We look for a crystal with a maximum zone-centre phonon frequency without LO shift of 773.12 cm⁻¹, allowing 20.00 cm⁻¹, among 13 crystals that contain tantalum. One candidate at a time is calculated with MACE-MPA-0 in MACE 0.3.16.

Values of the volume per atom for all candidates, known from earlier calculations, are given here.

| candidate | structure | volume per atom (Å³) |
|---|---|---|
| Ta2MoSi6 | I4/mmm | 14.1 |
| Ti2Ta4N3 | C2/m | 13.1 |
| Ca2TaRuO6 | P4/mmm | 12.8 |
| Ta3MoSi2 | Fmm2 | 15.5 |
| LuYTa2O8 | P2 | 12.6 |
| TaW3C2N2 | Pmm2 | 10.4 |
| TaW6N7 | R-3 | 10.6 |
| TaWSiC | C2/m | 12.9 |
| Cs2TaNbO6 | P4/mmm | 14.4 |
| TaVW2 | P4/mmm | 16.0 |
| Ta2Co3IrRu2 | C2/m | 13.7 |
| NaTaO2 | P6_3/mmc | 11.0 |
| TiTa2 | cubic Laves | 19.2 |

To choose among the candidates, we use what earlier results for crystals that contain tantalum show: a larger volume per atom mostly comes with a lower maximum zone-centre phonon frequency without LO shift.

For Ca2TaRuO6, the first candidate, the calculated maximum zone-centre phonon frequency without LO shift is 724.91 cm⁻¹. Since the result lies below the target, we turn to a crystal with a smaller volume per atom. This is LuYTa2O8, at 12.6 Å³, and it gives 783.42 cm⁻¹. This is close enough to 773.12 cm⁻¹, so this crystal is the answer to the search.